Target for this search: an ionisation energy of 4.84 eV, within 0.10 eV, among 10 films with (110) faces. The candidates are calculated one by one with PBE+D3(BJ) in VASP 6.6.1. The geometries were not relaxed in these calculations but taken from an earlier relaxation with PBEsol. For each candidate, the band gap is available from earlier work and is summarised here.

\begin{tabular}{lrrr}
\hline
candidate & crystal structure & film & band gap (eV) \\
\hline
In2SbAs(110) & – & 9 Å, Sb at the surface & 0.7 \\
BeO(110) & P4\_2/mnm & 11.4 Å & 1.6 \\
SiO2(110) & I-42d & 5.3 Å & 4.2 \\
In5Sb2As3(110) & – & 11 Å, Sb at the surface & 0.4 \\
LaH3(110) & Fm-3m & 11.7 Å & 0.7 \\
Cu5I2Cl3(110) & – & 9 Å, I at the surface & 0.9 \\
CsI(110) & CsCl type & 15.9 Å & 3.5 \\
GeO2(110) & rutile & 15.7 Å & 1.5 \\
InAs(110) & – & 9 Å, As at the surface & 0.9 \\
KF(110) & rock salt & 5.6 Å & 4.4 \\
\hline
\end{tabular}

Earlier results for films with (110) faces show that those with a larger band gap mostly have a higher ionisation energy. This trend guides the choice of candidates here.

1. For GeO2(110), the first candidate, the calculation gave 7.76 eV.
2. As the value is too high, the search moved to a smaller band gap, choosing In5Sb2As3(110) (0.4 eV). The calculation gave 4.43 eV.
3. The value lies below the target. The next calculation was for InAs(110), which has a larger band gap (0.9 eV), and the result was 4.88 eV.

The result matches the target of 4.84 eV, so this is the crystal that was looked for. The search took three runs.